The question is simple to state: what strain along [110] under uniaxial stress gives Mg3ZnO4 (Pm-3m) a minimum direct gap of 5.173 eV, to within 0.006 eV? Calculations with G0W0@PBE in VASP provide the answer. All structures come from an earlier relaxation with PBE. I can only run the calculation at the following settings: -0.5, 0, +0.5 and +1 %.

The first run, at 0 %, gives 5.159 eV. The value so far is too low, but I do not yet know which way to go. A second run at +1 % gives 5.045 eV. The value moved away from the target. Going the other way, to -0.5 %, I get 5.174 eV. That meets the tolerance, and the search is complete.